# Searching crystals that contain lutetium for a given formation energy

Out of 9 crystals that contain lutetium, we want the one with a formation energy of -3.521 eV/atom, give or take 0.100 eV/atom. Each candidate gets its own vdW-DF-C09 run in SIESTA.

The table below shows the mean nearest-neighbour distance for each candidate. We have these from earlier calculations.

| candidate | structure | mean nearest-neighbour distance (Å) |
|---|---|---|
| LuVS6 | Pm | 2.2964 |
| LuYGa2In4 | Pmm2 | 3.0978 |
| LuAsS4 | I4_1/amd | 2.3428 |
| Lu2O3 | P-3m1 | 2.2176 |
| LuAlO3 | R3c | 1.9443 |
| LaLuAl2O6 | R3 | 1.9811 |
| LuVS4 | I4_1/amd | 2.2294 |
| LuGaO3 | cubic perovskite | 2.0521 |
| Lu2VAsS8 | I-4m2 | 2.2820 |

Earlier results for crystals that contain lutetium show a pattern. Those with a larger mean nearest-neighbour distance mostly have a higher formation energy. We use that to pick the next candidate.

1. The first run is LuAsS4, and it gives -0.898 eV/atom.
2. Too high. So next we want a smaller mean nearest-neighbour distance. That's LuAlO3, at 1.9443 Å. It gives -3.561 eV/atom.

That is close enough to -3.521 eV/atom. We are done after two runs.